Which of 12 single layers has an ionisation energy of 5.17 eV, within 0.09 eV? The ionisation energy is calculated with PBE in PySCF, one candidate at a time. The table below gives the band gap of every candidate. These values come from earlier calculations.

```
candidate   band gap (eV)
BiBr3                 2.9
Bi2S3                 1.1
BiCl3                 3.3
VReS4                 1.1
PtS2                  1.8
MoSe2                 1.5
BiSb3Te6              0.7
Ge2BrN                1.1
SnPS3                 1.5
Ge3SnBr2N2            0.8
BiI3                  2.6
InTe                  1.4
```

The choice follows a trend seen in earlier results for single layers. Those with a larger band gap mostly have a higher ionisation energy.

BiI3 is calculated first. It gives 6.68 eV. Since the result is too high, VReS4 comes next. Its band gap of 1.1 eV is smaller. The calculation gives 5.48 eV. By a straight line through the last two results, the target needs a band gap of about 0.7 eV. We pick BiSb3Te6, whose band gap of 0.7 eV is closest. It gives 5.17 eV. This meets the target of 5.17 eV, so the search ends here.